## Search for the pressure that gives AlB7N8 (Pmm2) a target minimum direct gap

At which pressure does AlB7N8 (Pmm2) have a minimum direct gap of 2.64 eV? A deviation of up to 0.01 eV is accepted. The search uses PBE+D3(BJ) calculations run in ABINIT. Runs are possible only at the following settings: 0, 1, 2 and 3 GPa.

The first run is made at 0 GPa. It gives 2.71 eV. Step one took the extreme setting. The value came out too high. This leaves settings on a single side. 1 GPa is chosen next. The result is 2.64 eV. The target of 2.64 eV is met within the tolerance. The search stops here.